**A crystal with a set band gap among films that contain titanium**

Which of 10 films that contain titanium has a band gap of 2.34 eV, within 0.10 eV? Band gap is calculated one candidate at a time with PBE in VASP 6.6.1. From earlier calculations, the candidates have the following mean nearest-neighbour distances.

| candidate | crystal structure | film | mean nearest-neighbour distance (Å) |
|---|---|---|---|
| TiNbRu2(110) | Heusler | 6.6 Å | 2.647 |
| TiO2(010) | Pbca | 9.3 Å | 1.851 |
| ZrHfTi2O8(100) | I-4m2 | 6.8 Å | 1.869 |
| TiZnO3(0001) | R-3 | 14.1 Å | 1.907 |
| TiSnO4(110) | I4_1md | 7.1 Å | 1.923 |
| Sr2TiSnO6(100) | P4/mbm | 8.5 Å | 2.051 |
| ZrTi2N3(010) | Immm | 6.6 Å | 2.108 |
| TiNiSi(001) | – | 7 Å, Ni at the surface | 2.388 |
| Ti2N(001) | I4_1/amd | 4.4 Å | 2.097 |
| TiPtSi2(100) | Pmn2_1 | 5.3 Å | 2.477 |

In earlier results for films that contain titanium, the band gap is mostly smaller when the mean nearest-neighbour distance is larger. This is used to pick candidates.

Beginning with TiNiSi(001), the result is 0.00 eV.

The result is too low, so TiSnO4(110) follows, its mean nearest-neighbour distance smaller at 1.923 Å. Result 2.28 eV.

This is the crystal sought, found after two runs.